## The density of states near the Fermi level as a search criterion across crystals of space group C2/m

We search 9 crystals of space group C2/m for a density of states near the Fermi level of 0.42 states/eV per atom. The tolerance is 0.01 states/eV per atom. Candidates are calculated one after the other with LDA in SIESTA 5.4.2. The known mean atomic masses of the candidates are as follows.

| candidate | mean atomic mass (u) |
|---|---|
| CuSn3 | 105 |
| Al5Co2 | 36 |
| PdPtTe2 | 139 |
| PdPtS2 | 91 |
| Co3Se4 | 70 |
| PdSb2S6 | 60 |
| PdPtSe2 | 115 |
| TiSnSe4 | 80 |
| BaHfH6 | 40 |

Among crystals of space group C2/m, those with a higher mean atomic mass mostly have a higher density of states near the Fermi level, according to earlier results. The search uses this trend.

The search begins with PdPtS2, which gives 0.53 states/eV per atom. Since the value is too high, we try Co3Se4. Its mean atomic mass of 70 u is lower. The result is 0.88 states/eV per atom. Against expectation, Co3Se4 moved the result away from the target. Mean atomic mass is only part of the picture. The search continues. Since the value is too high, we try Al5Co2. Its mean atomic mass of 36 u is lower. The result is 0.41 states/eV per atom. This crystal is the one sought, and the search stops.